# Which biaxial strain in the (001) plane brings the maximum zone-centre phonon frequency without LO shift of PdAs2 (I4/mmm) to a set value

At which biaxial strain in the (001) plane does PdAs2 (I4/mmm) have a maximum zone-centre phonon frequency without LO shift of 160.1 cm⁻¹, within 0.6 cm⁻¹? To find out, we run PBE+D3(BJ) calculations in GPAW at several settings. Calculations are available only at -1.2, 0, +1.2 and +2.4 %, so the answer has to be chosen from among these settings.

Starting at 0 %, the result is 168.2 cm⁻¹. The value is above the target, but one run alone does not show the direction, so we try -1.2 % next and obtain 171.1 cm⁻¹. The linear estimate from the last two runs is about +3.4 %, so the next run is at the nearest available setting, +2.4 %. It gives 160.1 cm⁻¹. That is the answer: +2.4 %, with a value of 160.1 cm⁻¹, meets the target of 160.1 cm⁻¹, found after three runs.